Calculations with PBE in the unnamed code, done for one candidate at a time, are used to find which of 12 films with (110) faces that contain ruthenium has a work function of 4.59 eV, within 0.01 eV.

Listed below is the mean nearest-neighbour distance for each candidate, as found in earlier calculations.

| candidate | crystal structure | film | mean nearest-neighbour distance (Å) |
|---|---|---|---|
| Al2CoRu(110) | Heusler | 8.3 Å | 2.510 |
| Ti2Al3Ru5(110) | – | 11 Å, Ti at the surface | 2.580 |
| RuMo(110) | CsCl type | 6.6 Å | 2.623 |
| NbRuSb(110) | half-Heusler | 10.9 Å | 2.589 |
| NiRu3(110) | Cmc2_1 | 9.0 Å | 2.532 |
| Al3Ru5Si2(110) | – | 11 Å, Si at the surface | 2.538 |
| CuAuPtRu(110) | Pmm2 | 9.0 Å | 2.591 |
| TaNbRu2(110) | P4/mmm | 6.5 Å | 2.666 |
| Fe2NiRu(110) | P4/mmm | 6.3 Å | 2.473 |
| TiNbRu2(110) | P4/mmm | 6.5 Å | 2.653 |
| AlRu(110) | – | 11 Å, Al at the surface | 2.586 |
| Al5NiPt2Ru2(110) | P4mm | 4.4 Å | 2.538 |

Since earlier results for films with (110) faces that contain ruthenium show a smaller work function mostly where the mean nearest-neighbour distance is larger, the candidates are chosen with this in mind.

1. For Al2CoRu(110), the first candidate, the result is 4.74 eV.
2. Too high. Moving to a larger mean nearest-neighbour distance, the next choice is Al5NiPt2Ru2(110) (2.538 Å), which yields 4.79 eV.
3. For Al5NiPt2Ru2(110), the value moved the wrong way despite the mean nearest-neighbour distance, which shows that the mean nearest-neighbour distance does not decide everything. The search continues from here. Since the result is too high, the next candidate has a larger mean nearest-neighbour distance. AlRu(110), with 2.586 Å, gives 4.72 eV.
4. This is too high, so a crystal with a larger mean nearest-neighbour distance comes next: CuAuPtRu(110), whose mean nearest-neighbour distance is 2.591 Å. It gives 5.19 eV.
5. Against the rule of thumb, CuAuPtRu(110) moved the result away from the target. Clearly the mean nearest-neighbour distance is not the only factor, and the search goes on. The next candidate, TaNbRu2(110), has a larger mean nearest-neighbour distance (2.666 Å), as the last result was too high. It gives 4.58 eV.

The target of 4.59 eV is met within the tolerance by this crystal, and no further candidates are needed.